This search looks for the pressure that brings the change in volume per atom of LuYN2 (P-3m1) to -7.07 % within 0.30 %, using MACE 0.3.16 with MACE-MPA-0. The set of settings that can be run is fixed to 4, 8, 12 and 16 GPa.

At 8 GPa, the first calculation comes out at -4.49 %. This is too high. To find out which way the value moves, we make a second run at 16 GPa and get -7.91 %. Since the runs at 8 GPa and 16 GPa bracket the target, the next run is at 12 GPa, in between. The result is -6.30 %. The closest result is -6.30 %, from 12 GPa, but it is still outside the tolerance. The target -7.07 % lies between the results for the neighbouring settings 12 GPa and 16 GPa, and a linear estimate places it at about 13.9 GPa.